For GeO2 (rutile), the biaxial strain in the (001) plane was sought at which the volume per atom equalled 9.264 Å³ to within 0.020 Å³. The volume per atom was calculated with rigid-ion Morse using LAMMPS. No settings other than -3.6, -2.4, -1.2 and 0 % could be used for the runs.

The initial setting was -3.6 %, for which 8.970 Å³ was obtained.
The current value was too low, and because stretching a crystal usually gives it more volume, the search turned to the side this implied. At -2.4 % the result was 9.109 Å³.
Drawing a straight line through the two most recent results gave an estimate of about -1.1 %. At -1.2 %, the nearest setting available, the value was 9.253 Å³.
This met the target of 9.264 Å³ within the tolerance, and no further runs were made.